### On the biaxial strain in the (0001) plane at which NbN (NiAs type) attains a prescribed in-plane stress

At what biaxial strain in the (0001) plane does the in-plane stress of NbN (NiAs type) come to −8.82 GPa, within a tolerance of 2.00 GPa? This is settled by calculations at the r2SCAN level in the unnamed code. Calculations are, however, available only at -2, -1, +1 and +2 %, so the answer must be drawn from these settings alone.

The first run, at +1 %, gives 7.40 GPa. It is known that more stretching needs more tensile stress. As the result obtained so far is too high, the search moves accordingly to −2 %, where the value is −16.48 GPa. On a linear estimate, the target should be met at approximately −1.0 %. The closest setting on offer is −1 %, and there the result is −7.96 GPa. This agrees with the target of −8.82 GPa to within the tolerance, and the search ends after three runs.